### The mean nearest-neighbour distance of VNiP (half-Heusler) as a function of shear strain between [001] and [110]

The study seeks the shear strain between [001] and [110] at which VNiP (half-Heusler) has a mean nearest-neighbour distance of 2.322 Å, within 0.001 Å. We run PBEsol in Quantum ESPRESSO to find it. Runs are available at 0, +1.2, +2.4 and +3.6 % and at no other setting.

At 0 %, the first calculation yields 2.329 Å.

With the first run at an end setting already too high, the search continues in the one direction left open. It tries +1.2 % and obtains 2.322 Å. This falls inside the tolerance, and no further run is needed.